Using the unnamed code at the r2SCAN+rVV10 level, we search for the thickness of a film with (11-20) faces at which Zn2AsBr (R3m) attains an ionisation energy of 5.2 eV, to within 0.1 eV. No settings other than 4, 6.1, 8.1 and 10.1 Å were included in the calculations.

The first calculation, at 4 Å, gives 6.0 eV.

With the extreme setting yielding an excessive value in the first run, the remaining candidates all lie on a single side. The subsequent calculation at 6.1 Å returns 5.7 eV.

The last step went the right way but stopped short of the target, so 10.1 Å is tried next, returning 5.2 eV.

The target of 5.2 eV is reached at 10.1 Å, where the value is 5.2 eV. In total, three runs were needed.